To settle which biaxial strain in the (010) plane yields a maximum zone-centre phonon frequency without LO shift of 411 cm⁻¹ for TaNbP2 (Imm2), within 1 cm⁻¹, a series of LDA calculations was run in VASP. Runs are available at -1, -0.5, 0, +0.5 and +1 % and at no other settings.

The first run, at 0 %, gives 404 cm⁻¹. The result lies below the target. To find out which way to go, a second run is made at +0.5 %, and it gives 401 cm⁻¹.

A linear estimate from the last two runs points to roughly -1.17 %, so the next run uses the nearest available setting, -1 %, and yields 411 cm⁻¹. With that, the target of 411 cm⁻¹ is met within the tolerance, and three runs turned out to be enough.

The following table brings all of the runs together, keeping the order in which they were done.

| strain (%) | max. phonon at Γ, no LO shift (cm⁻¹) |
|---|---|
| 0 | 404 |
| 0.5 | 401 |
| -1 | 411 |